# A crystal with the wanted Fermi velocity among crystals of three elements

I search 8 crystals of three elements for a Fermi velocity of 3.348 ×10⁵ m/s, within 0.200 ×10⁵ m/s. Each candidate gets its own r2SCAN-L calculation in VASP. Before these calculations, r2SCAN serves to relax the crystal structures. Here is the known mean atomic mass of every candidate.

\begin{tabular}{lr}
\hline
candidate & mean atomic mass (u) \\
\hline
TiVC2 (R-3m) & 31 \\
WSiC2 (R3m) & 59 \\
AgPtBi2 (P-3m1) & 180 \\
NbSiC2 (R3m) & 36 \\
InAuTe2 (R3m) & 142 \\
MoSiC2 (R3m) & 37 \\
VSiC2 (R3m) & 26 \\
GaInAs2 (R-3m) & 84 \\
\hline
\end{tabular}

The choice follows a trend from earlier results for crystals of three elements: a higher mean atomic mass mostly comes with a higher Fermi velocity.

1. For InAuTe2, the first candidate, the Fermi velocity comes out at 3.832 ×10⁵ m/s.
2. Too high, so I move to a lower mean atomic mass. WSiC2 has 59 u and comes out at 3.384 ×10⁵ m/s.

That is within the tolerance, so this is the crystal the search was for.